**Finding the share of La replaced by Bi that gives LaInO3 (Pnma) the wanted mean nearest-neighbour distance**

For LaInO3 (Pnma), I'm looking for the share of La replaced by Bi that gives a mean nearest-neighbour distance of 2.204 Å ± 0.001 Å, using r2SCAN in VASP 6.6.1. The runs are limited to the following settings: 0, 25, 50, 75 and 100 %.

Starting point 50 %, result 2.190 Å.

Below target. To see which way to go, the next run is at 75 %, with 2.189 Å.

Wrong direction. Going to the other side, at 25 %, gives 2.204 Å.

That meets the target of 2.204 Å within the tolerance. The search is finished.

The table below lists every run so far, oldest first.

| share replaced (%) | mean nearest-neighbour distance (Å) |
|---|---|
| 50 | 2.190 |
| 75 | 2.189 |
| 25 | 2.204 |